Among 11 crystals that contain phosphorus, which one has a shear modulus close to 168 GPa? We accept anything within 6 GPa. Each run is an r2SCAN calculation in the unnamed plane-wave code. Earlier calculations already give the mean nearest-neighbour distance for each candidate. The table shows them.

| candidate | structure | mean nearest-neighbour distance (Å) |
|---|---|---|
| InPS4 | I-4 | 2.12 |
| CrP | Pnma | 2.29 |
| Y3ZnTlP4 | P-43m | 2.63 |
| W3P2C | R32 | 2.35 |
| Ga6Sb3AsP2 | Pmm2 | 2.50 |
| Li4Zn4As3P | P-43m | 2.51 |
| AlGa2AsP2 | P3m1 | 2.38 |
| ZnSiP2 | P-4m2 | 2.29 |
| W2PN3 | Cm | 1.73 |
| Na3PSe2S2 | Fmm2 | 2.39 |
| Al6Sb3As2P | P3m1 | 2.51 |

Earlier results give us a hint for crystals that contain phosphorus. Those with a larger mean nearest-neighbour distance mostly have a lower shear modulus. We let this guide the choice.

1. First up is Na3PSe2S2, which gives 13 GPa.
2. Below target. We go to W2PN3, with its smaller mean nearest-neighbour distance of 1.73 Å, and get 168 GPa.

This meets 168 GPa within the tolerance. So the search has found its crystal.